Searching crystals of two elements for a target density

Among 13 crystals of two elements, we want the one that reaches a density of 3.727 g/cm³, within 0.200 g/cm³. We compute the density with MACE-MPA-0+D3(BJ) in MACE, one crystal after another. The table gives the mean atomic mass of each candidate, which we know from the start:

\begin{tabular}{lr}
\hline
candidate & mean atomic mass (u) \\
\hline
ZnCl2 (R-3m) & 45.4 \\
SnO2 (P6\_422) & 50.2 \\
BaTe (rock salt) & 132.5 \\
AgH (wurtzite) & 54.4 \\
MgO (P6\_3mc) & 20.2 \\
SiC (zinc blende) & 20.0 \\
ZrO2 (P2\_1/c) & 41.1 \\
MgO (Pm-3n) & 20.2 \\
CdS (P6\_3mc) & 72.2 \\
SiS2 (CdI2 type) & 30.7 \\
GaTe (P-6m2) & 98.7 \\
LiCl (rock salt) & 21.2 \\
Bi2S3 (R-3m) & 102.8 \\
\hline
\end{tabular}

Here the mean atomic mass helps us. For crystals of two elements, earlier results show that a higher mean atomic mass mostly means a higher density, so we pick candidates accordingly.

First up is Bi2S3. It comes out at 6.612 g/cm³. The result is above the target, so we go for a lower mean atomic mass. With ZnCl2, at 45.4 u, we get 3.546 g/cm³. So this is the crystal we are looking for, and we stop after two runs.